I tried to determine the share of Y replaced by In at which Y3AlO6 (R3) reaches a band gap of 4.271 eV, allowing a deviation of 0.200 eV. All runs were done with PBEsol in VASP. Only 0, 33.3, 66.7 and 100 % could be used as settings in my runs.

I began with a run at 0 %, which gave 4.571 eV. I began with the extreme setting, but the value it gave was too high. All remaining settings lay on one side of it. With 33.3 % I obtained 3.734 eV. I found no setting that works. The neighbouring settings 0 % and 33.3 % give results on either side of 4.271 eV, yet both are outside the tolerance. Of the two, 0 % comes closest with 4.571 eV, and a linear estimate puts the target at about 12 %.